# Finding the biaxial strain in the (001) plane that gives Ti5CN4 (I4/m) the density we want

Our goal here is a density of 5.335 g/cm³ for Ti5CN4 (I4/m), within 0.009 g/cm³. We vary the biaxial strain in the (001) plane and calculate each setting with PBE in CP2K 2026.2. The settings we can actually compute are -0.8, 0, +0.8 and +1.6 %, and that is the full list.

Our first try is at 0 %, and it comes out at 5.266 g/cm³. Right now we are too low. Here the physics helps: stretching a crystal usually lowers its density. That points us to -0.8 %, which gives 5.329 g/cm³. That is within the tolerance, so we stop here after two runs.